There are 11 candidates, all crystals that contain indium. The goal is a Young's modulus of 76.4 GPa, with a tolerance of 2.0 GPa. Calculations use PET-MAD-S 1.6+D3(BJ) in UPET 0.3.1, one crystal at a time.

The table lists the volume per atom for each candidate. The values come from earlier calculations.

```
candidate           volume per atom (Å³)
In3SbAsP (Pm)                       29.0
AlGaIn4Sb2As4 (C2)                  28.1
AlIn7S8 (Cm)                        25.7
Ga2In2SbAs2P (C2)                   25.8
Ga6In6Sb9As2P (P1)                  29.5
GaIn3Se4 (P3m1)                     28.2
In8As5P3 (R3m)                      27.0
GaInAs2 (Amm2)                      25.1
InP (R-3m)                          25.4
AlGaInN3 (P3m1)                     12.3
GaInAs2 (R3m)                       25.3
```

Earlier results for crystals that contain indium show a trend. Those with a larger volume per atom mostly have a lower Young's modulus. This guides the choice. First up: GaIn3Se4, with a calculated Young's modulus of 41.2 GPa. This undershoots. The search turns to GaInAs2 (Amm2), whose volume per atom is smaller at 25.1 Å³. The result is 82.8 GPa. A straight line through the last two results points to a volume per atom of roughly 25.6 Å³. Among those left, AlIn7S8 is nearest with 25.7 Å³. Its result is 44.9 GPa. The result falls short of the target. So the search moves to a smaller volume per atom, picking GaInAs2 (R3m) (25.3 Å³). The result is 80.3 GPa. Too high. InP, with a larger volume per atom of 25.4 Å³, comes next. It yields 75.1 GPa. This is the crystal sought. The search ends.